The goal is a crystal with a maximum zone-centre phonon frequency without LO shift of 352.45 cm⁻¹, within 20.00 cm⁻¹, from a pool of 11 crystals of space group P4/mmm. Calculations with PBEsol, run in the unnamed plane-wave code, check the candidates one by one. From earlier calculations, the mean nearest-neighbour distance of each candidate is already known:

| candidate | mean nearest-neighbour distance (Å) |
|---|---|
| CoRuMo2 | 2.63 |
| ZrNbPb2O6 | 2.20 |
| Y2Sc5AlN8 | 2.19 |
| Sr6CSN2 | 2.67 |
| V2MnFe | 2.45 |
| Ti3NbN4 | 2.09 |
| Sr2TiFeO6 | 2.05 |
| CuAg2Rh | 2.69 |
| Zr4AgAu | 2.97 |
| SrCaZr2O6 | 2.22 |
| Mn4Co3Ni | 2.44 |

Within crystals of space group P4/mmm, earlier results link a larger mean nearest-neighbour distance to a lower maximum zone-centre phonon frequency without LO shift in most cases. That link steers the choice.

1. For Sr2TiFeO6, the first candidate, the result is 708.80 cm⁻¹.
2. The result lies above the target. We move to a crystal with a larger mean nearest-neighbour distance, V2MnFe (2.45 Å), and get 344.21 cm⁻¹.

This is the crystal the search was looking for, found after two runs.